The aim was to find, among 8 crystals of four elements, one whose effective electron mass is 0.31 mₑ to within 0.02 mₑ. I used LAK in VASP 6.6.1 and calculated one candidate at a time. I had relaxed the crystal structures with PBEsol before these calculations. Values of the minimum direct gap from earlier calculations are available for all candidates. They are listed here.

| candidate | minimum direct gap (eV) |
|---|---|
| In2Sb2Te3S3 (Cm) | 0.962 |
| TiSnPb2O6 (Pmm2) | 3.028 |
| La2YAlO6 (P4/mmm) | 2.306 |
| HfSi2SnO8 (I-4) | 4.123 |
| ZnCd5SeS5 (P3m1) | 1.664 |
| Li4PbSe2I2 (P4/mmm) | 1.363 |
| K3NaCr2O8 (P-3m1) | 3.275 |
| Y2HfGeO7 (Cm) | 4.926 |

Among crystals of four elements, earlier results show that those with a larger minimum direct gap mostly have a larger effective electron mass. I used this to guide the choice.

My first calculation was for K3NaCr2O8. The result is 5.16 mₑ. Too high, so I looked for a smaller minimum direct gap and took In2Sb2Te3S3 (0.962 eV). The result is 0.32 mₑ. So this is the crystal that the search was meant to find, reached after two runs.